The task is to find the share of Se replaced by S at which SnSe2 (single layer) has a band gap of 0.745 eV, to within 0.010 eV. Calculations with LDA, run in SIESTA, are used for this. The admissible settings are 0, 37.5, 62.5, 75 and 100 %, and no values between them are computed.

Starting at 0 %, the calculation gives 0.717 eV. An extreme setting was used first, and the value it produced is below the target. Because no setting lies further out, the search proceeds inward to 37.5 %, which gives 0.746 eV. This is within the tolerance, so the search ends.